## Which of the films with (0001) faces has the electron affinity we are after?

Among 11 films with (0001) faces, we calculate the electron affinity of one candidate at a time with LDA in CP2K, looking for one within 0.1 eV of 3.8 eV. The atomic positions and cell shapes come from an earlier relaxation with PBE. The table below collects the band gap of each candidate, taken from earlier calculations.

| candidate | crystal structure | film | band gap (eV) |
|---|---|---|---|
| Si15Sb2N18(0001) | – | 7 Å, Sb at the surface | 1.48 |
| Al2O3(0001) | R-3c | 8.7 Å | 4.73 |
| Si15As2N18(0001) | – | 7 Å, As at the surface | 1.21 |
| Si3N4(0001) | P6_3/m | 4.4 Å | 1.35 |
| In2O3(0001) | R-3c | 4.9 Å | 1.07 |
| Ge3N4(0001) | P6_3/m | 4.7 Å | 0.28 |
| La2O3(0001) | P-3m1 | 12.4 Å | 3.94 |
| Cu3AgO2(0001) | R-3m | 12.5 Å | 0.78 |
| Ti3Se4(0001) | P6_3/m | 5.3 Å | 0.17 |
| Y2O3(0001) | R-3c | 10.1 Å | 2.52 |
| Si15P2N18(0001) | – | 7 Å, P at the surface | 1.36 |

Previous results give us a rule of thumb for films with (0001) faces. When their band gap is larger, their electron affinity is mostly smaller, and this guides the choice.

Ge3N4(0001) goes first, and its electron affinity comes out at 6.1 eV.

The value lies above the target. A crystal with a larger band gap should help, so Si15Sb2N18(0001) (1.48 eV) is next, giving 4.0 eV.

The result is above the target, so we turn to a crystal with a larger band gap, namely Y2O3(0001) (2.52 eV), which gives 1.4 eV.

Here the search runs out of options. The results and the rule behind the search agree that the band gap should lie between 1.48 eV and 2.52 eV, and no candidate we have not yet tried comes within those bounds. For comparison, Si15Sb2N18(0001) got closest, at 4.0 eV.